A target elastic constant C11 among crystals that contain platinum

The task is to find, among 14 crystals that contain platinum, a crystal whose elastic constant C11 is 228 GPa to within 10 GPa. I run SevenNet-0 calculations in SevenNet for one candidate after another. The following table lists the volume per atom for every candidate, as known from earlier calculations.

| candidate | volume per atom (Å³) |
|---|---|
| CoNi3Pt8 (Pm-3m) | 15.874 |
| Na2PtC2 (P-3m1) | 18.830 |
| Al2Pt8Te (P4/mmm) | 16.707 |
| FeNi2Pt (R-3m) | 12.445 |
| Cu3Pt2 (P-3m1) | 15.520 |
| PtAs2 (Pa-3) | 18.540 |
| YFePt4 (P-6m2) | 17.843 |
| Pt8Bi2Te (P4/mmm) | 18.845 |
| Fe2Co2NiPt (P4mm) | 12.128 |
| MnCo9PdPt (P3m1) | 11.680 |
| AlPtMo6 (P-4m2) | 15.604 |
| Rb2PtC2 (P-3m1) | 26.844 |
| Mn2Ni3Pt3 (P4mm) | 13.131 |
| InPt3 (Cu3Au type) | 16.649 |

I choose the next candidate using a trend from earlier results: in crystals that contain platinum, a larger volume per atom mostly comes with a lower elastic constant C11.

First I calculate Na2PtC2, which gives 43 GPa.

Too low, so the next candidate should have a smaller volume per atom. I pick FeNi2Pt, with 12.445 Å³, which gives 357 GPa.

A linear estimate based on the last two results points to a volume per atom of about 15.068 Å³. With 15.520 Å³, Cu3Pt2 is the closest candidate left. It gives 152 GPa.

That is too low, so I turn to a crystal with a smaller volume per atom: Mn2Ni3Pt3, whose volume per atom is 13.131 Å³. It gives 236 GPa.

With this crystal I have found the one with 228 GPa, after four runs in all.